Which biaxial strain in the (111) plane gives ZnTe (zinc blende) a band gap of 1.45 eV, within 0.02 eV? Runs with GLLB-SC in GPAW 26.7.0 settle it. The structures used here are PBE relaxations. The search is limited to -1, 0, +1 and +2 %, as runs at other settings are not possible.

A run at 0 % yields 1.76 eV. Too high. One point gives no direction, so the next run is at +1 %, with 1.59 eV. A linear estimate from the last two runs puts the target near +1.8 %. The closest setting, +2 %, gives 1.45 eV. The result lies within the tolerance, so no further run is needed.